Aim: among 13 crystals of space group P-6m2, find one with a maximum zone-centre phonon frequency without LO shift of 375.69 cm⁻¹, within 20.00 cm⁻¹. Candidates are calculated one by one with r2SCAN in VASP. The table gives the known mean atomic mass for every candidate.

| candidate | mean atomic mass (u) |
|---|---|
| Al2InCuO4 | 37 |
| Sc3GaN4 | 33 |
| Sn2SbI | 122 |
| La2Se2S | 94 |
| ScGa3C3 | 41 |
| Mg2PCl | 29 |
| CaAlGe | 47 |
| SrAlGe | 62 |
| BaAlSn | 94 |
| SrAlSn | 78 |
| TaCdSe2 | 113 |
| Al2CO | 20 |
| SiGe | 50 |

Among crystals of space group P-6m2, those whose mean atomic mass is higher have mostly shown a lower maximum zone-centre phonon frequency without LO shift in earlier results. The search uses this as a guide.

1. SrAlSn comes first. Its maximum zone-centre phonon frequency without LO shift is 324.57 cm⁻¹.
2. The result is too low. Next comes SrAlGe, whose mean atomic mass is lower (62 u). It gives 360.51 cm⁻¹.

That matches the target of 375.69 cm⁻¹, so this is the crystal sought, found after two runs.